The search covers 10 crystals of space group I-42d and seeks a maximum atomic spin moment of 6.81 μB, within 0.10 μB, using PBE+U in VASP for one candidate after another.

Each candidate already has a calculated volume per atom from earlier work, listed here:

```
candidate   volume per atom (Å³)
K5MnFe2O6                  18.98
La2EuTe4                   33.16
CsRb4Fe3O6                 21.34
Cs5FeCo2O6                 23.67
K5VFe2O6                   19.09
Gd2PbSe4                   25.67
Rb5MnFe2O6                 21.01
Rb5FeNi2O6                 19.99
K5Mn3O6                    19.33
Cs5MnFe2O6                 23.70
```

For crystals of space group I-42d, earlier results link a larger volume per atom to a larger maximum atomic spin moment in most cases. The choice of the next candidate follows this trend. Rb5MnFe2O6 comes first and gives 4.33 μB. The value is too low, so La2EuTe4, with a larger volume per atom of 33.16 Å³, comes next and gives 6.74 μB. This crystal meets the target of 6.81 μB, so no further candidate follows.